In this exercise we look for the thickness of a film with (100) faces at which Mg4ZnO5 (C2/m) has a mean nearest-neighbour distance of 2.00 Å, within 0.01 Å. The calculations are done with PBEsol in Quantum ESPRESSO 7.5. We are restricted to the settings 4.3, 8.6, 12.9 and 17.2 Å, and no other runs can be performed.

We begin at 17.2 Å and obtain 2.03 Å. The value from the first run, made at an extreme setting, is too high. Because no setting lies further out on that side, the search must turn toward the others, and the next run, with 8.6 Å, gives 1.96 Å. With the target bracketed by the runs at 8.6 Å and 17.2 Å, we take 12.9 Å as the next setting and find 2.00 Å. This falls within the tolerance, and with it the search ends after three runs in all.